### Matching a target formation energy among crystals of four elements

The question is which of the 9 crystals of four elements reaches a formation energy of −0.624 eV/atom within 0.100 eV/atom. Each candidate gets its own calculation with PBEsol in Quantum ESPRESSO. Known beforehand is the mean atomic mass of every candidate:

```
candidate	structure	mean atomic mass (u)
Zr8Te3SeN8	Imm2	65.2
BaZr2SnO6	Pmm2	53.4
Sr2TiSnO6	Fm-3m	43.8
TiMnZnPb	Pmm2	93.8
AlGa2InSb4	Cm	96.0
Ti5Mo2C3N4	Cm	37.4
Mn2ZnNi4Ge	C2/m	60.3
HfMo2Si2N5	R3m	49.7
Ba2Al2HgO6	R-3m	56.8
```

In crystals of four elements, mean atomic mass and formation energy mostly rise together, according to earlier results. So a higher mean atomic mass points to a higher formation energy. This guides the choice.

First comes Ti5Mo2C3N4, with a formation energy of −1.217 eV/atom. Since this falls short of the target, the search moves to a higher mean atomic mass. HfMo2Si2N5 has 49.7 u and gives −0.688 eV/atom. This crystal is the one sought. No further candidates need checking.